Locating a prescribed shear modulus within a set of crystals of space group Cmcm that contain nitrogen

Out of 11 crystals of space group Cmcm that contain nitrogen, one is sought whose shear modulus equals 75.6 GPa within 3.0 GPa. The shear modulus is computed candidate by candidate with PET-OMAD-S in UPET 0.3.1.

For each candidate, earlier calculations provide the formation energy. They are summarised below.

| candidate | formation energy (eV/atom) |
|---|---|
| TiNb2N3 | -1.5275 |
| Ca2AuN | -0.8449 |
| Hf3AlN | -1.0407 |
| YScInN3 | -1.2168 |
| Zr2HfAlN | -1.0674 |
| Zr2HfN3 | -1.9657 |
| Sc3AlGaN5 | -1.4699 |
| Mg3VN3 | -0.9006 |
| Zr3AlN | -1.0850 |
| YSc2In2N5 | -1.0844 |
| LiTi2N3 | -1.4993 |

Among crystals of space group Cmcm that contain nitrogen, a higher formation energy mostly goes with a smaller value of the shear modulus, according to earlier results. The search uses this relation.

1. Ca2AuN is calculated first. The result is 34.9 GPa.
2. Since the result is too low, a candidate with a lower formation energy is chosen. YScInN3 has a formation energy of -1.2168 eV/atom and gives 104.6 GPa.
3. A linear estimate based on the two most recent results suggests a formation energy of about -1.0621 eV/atom. The nearest remaining crystal is Zr2HfAlN, whose formation energy is -1.0674 eV/atom. It gives 76.9 GPa.

This is the crystal that was looked for. No further candidate needs to be examined.